### The strain along [100] under uniaxial stress at which WMo3Te6S2 (Imm2) reaches a target band gap

The aim is to find the strain along [100] under uniaxial stress at which the band gap of WMo3Te6S2 (Imm2) reaches 0.336 eV, to within 0.010 eV. The band gap is calculated with rev-vdW-DF2 in VASP. Calculations are available only at the following settings: -2.25, -1.5, -0.75 and 0 %.

A first calculation at 0 % gives 0.478 eV. The first run was made at a setting at one end of the range, and its value was too high, so only settings on one side remain. The next run therefore uses -0.75 %, which gives 0.443 eV. This is closer, but not yet close enough, so -1.5 % is tried next, further in the same direction. It gives 0.339 eV. This value is acceptable, being within the tolerance, and the search concludes with three runs in all.